Target minimum direct gap of Si2CN4 (Aea2): determination of the biaxial strain in the (001) plane

At which biaxial strain in the (001) plane does the minimum direct gap of Si2CN4 (Aea2) reach 4.287 eV, within 0.007 eV? Calculations with PBEsol in VASP answer this. Settings other than -2.4, -1.2, 0, +1.2 and +2.4 % are not available.

The first run, at +1.2 %, gives 4.305 eV. Too high, with no direction known from one run. A second run at 0 % gives 4.314 eV. The last two runs, joined by a straight line, reach the target at about +3.6 %. The run at +2.4 %, the nearest setting, yields 4.287 eV. This meets the target within the tolerance, and no further runs are needed.